## CaMgSO (R3m): control of the band gap by variation of the pressure

The question addressed here is which pressure yields a band gap of 2.25 eV for CaMgSO (R3m), within 0.01 eV. It is answered by PBEsol calculations in Elk. Only the settings 0, 2.5, 5 and 7.5 GPa could be sampled in the runs.

The initial run is performed at 0 GPa and gives 2.10 eV. Since the value at the extreme setting used first was too low, the search was continued on the only remaining side, with 2.5 GPa. A value of 2.16 eV was obtained. Since the last step was in the right direction but insufficient, the setting is moved on to 5 GPa, giving 2.21 eV. The last two runs define a straight line that meets the target near 7.0 GPa. The closest setting that can be used is 7.5 GPa, which gives 2.27 eV. The target of 2.25 eV lies between the results for 5 GPa and 7.5 GPa, which are neighbouring settings, but neither result is within the tolerance. The closest is 7.5 GPa, with 2.27 eV. Linear interpolation between the two results reaches the target at about 6.7 GPa.